Which of 11 crystals that contain fluorine has a band gap of 9.2 eV, within 0.3 eV? The band gap is calculated for one candidate at a time, with PBEsol in VASP 6.6.1. The volume per atom of each candidate is known from earlier calculations. The table below lists them.

\begin{tabular}{lr}
\hline
candidate & volume per atom (Å³) \\
\hline
CaF2 (fluorite) & 13.31 \\
NaHF2 (R-3m) & 11.89 \\
CaF3 (I4/mmm) & 11.11 \\
MgGaF5 (Pm) & 13.27 \\
HgF2 (fluorite) & 14.22 \\
Cs2BrF (R-3m) & 34.98 \\
NaF (CsCl type) & 11.13 \\
LiF (rock salt) & 8.05 \\
LiHF2 (C2/m) & 8.38 \\
LuAsF6 (R-3) & 10.90 \\
H4NF (P6\_3mc) & 9.89 \\
\hline
\end{tabular}

For crystals that contain fluorine, earlier results link volume per atom and band gap. A larger volume per atom mostly means a smaller band gap. The next candidate is chosen on that basis.

Starting candidate: H4NF, with 6.2 eV.

The value is too low, so the search moves to a smaller volume per atom. LiF has 8.05 Å³, and its result is 9.1 eV.

The target was 9.2 eV. This crystal meets it. No further candidates are needed.